### A screen of crystals with the rock-salt structure for a chosen minimum direct gap

The aim is to find, among 9 crystals with the rock-salt structure, a crystal with a minimum direct gap of 2.773 eV, accepted within 0.200 eV. Each candidate is calculated separately with PBEsol, using Elk. The crystal structures used here were relaxed beforehand with r2SCAN.

The candidates are listed below together with their mean atomic mass, which does not need to be calculated.

```
candidate  mean atomic mass (u)
NaF                       20.99
SrTe                     107.61
LiCl                      21.20
AlN                       20.49
CaSe                      59.52
PbS                      119.63
SrS                       59.84
CaS                       36.07
KBr                       59.50
```

The choice of candidates is guided by earlier results for crystals with the rock-salt structure: there, a higher mean atomic mass mostly comes with a smaller minimum direct gap.

1. The search begins with PbS, which gives 0.329 eV.
2. Because the value is too low, the search turns to SrS, which has a lower mean atomic mass (59.84 u). The calculation gives 2.844 eV.

That meets the target of 2.773 eV within the tolerance, and the search stops after two runs.